Using r2SCAN in GPAW, runs at several settings of the biaxial strain in the (001) plane are made until the band gap of NaPF6 (Fm-3m) lies within 0.010 eV of 8.099 eV. The available settings are limited to 0, +1.5, +3 and +4.5 %.

We start at 0 %, which gives 8.293 eV.

Settings on only one side remain after the first run, at an extreme setting, returned a value that is too high. Running +3 % next gives 8.105 eV. This meets the target of 8.099 eV within the tolerance, and no further runs are needed.